For ScInTe2S (single layer), which biaxial strain in its plane gives a minimum optical phonon frequency of 29.93 cm⁻¹ within 0.70 cm⁻¹? Calculations with PBEsol in VASP 6.6.1 decide. Only the settings -2, -1, 0 and +1 % are available for calculation.

First result, at 0 %, is 19.47 cm⁻¹. The result falls short of the target. To find the direction, a second run is made at −1 %, giving 24.67 cm⁻¹. The linear estimate is about −2.0 %, and the nearest setting available is −2 %. It gives 29.60 cm⁻¹. This is close enough to the target, and the search ends here after three runs.